The goal is the biaxial strain in the (100) plane that brings the density of SiGeO4 (P2_12_12) to 5.14 g/cm³, within 0.01 g/cm³. We calculate with rigid-ion Morse in LAMMPS. For this question, the data set offers runs at -1.2, 0, +1.2 and +2.4 % and nowhere else.

A first run at +2.4 % returns 4.98 g/cm³. Because the value is too low and stretching a crystal usually lowers its density, the search chooses 0 % next. That run returns 5.15 g/cm³. The target, 5.14 g/cm³, is reached within the tolerance, and the search stops. Interpolated between the runs, exactly 5.14 g/cm³ corresponds to about +0.14 %.